# Pressure as a route to a target density in Nb (bcc)

The question is at which pressure the density of Nb (bcc) reaches 8.947 g/cm³, within 0.030 g/cm³. Calculations with MEAM in LAMMPS answer it. Calculations are available only at 0, 4, 8 and 12 GPa, so the answer must be chosen from these settings.

The first run, at 0 GPa, gives 8.566 g/cm³. Because pressure raises the density, a value that is too low calls for a move to 4 GPa. That setting gives 8.758 g/cm³.

A straight line through the last two runs reaches the target near 7.9 GPa. The nearest available setting, 8 GPa, gives 8.937 g/cm³. The target of 8.947 g/cm³ is thereby reached within the tolerance, after three runs in total.

All runs discussed so far are collected in the following table in chronological order.

```
pressure (GPa)  density (g/cm³)
0                         8.566
4                         8.758
8                         8.937
```